For AlBN2 (P-4m2), the mean nearest-neighbour distance should reach 1.695 Å, within 0.001 Å. The shear strain between [100] and [001] needed is found with r2SCAN in VASP 6.6.1. Calculations are available only at 0, +1.2, +2.4 and +3.6 %.

Starting at +2.4 %, the value is 1.683 Å.

Too low, but a single run gives no direction. A second run at 0 % gives 1.695 Å. That lies close enough to the target of 1.695 Å, and the search stops here.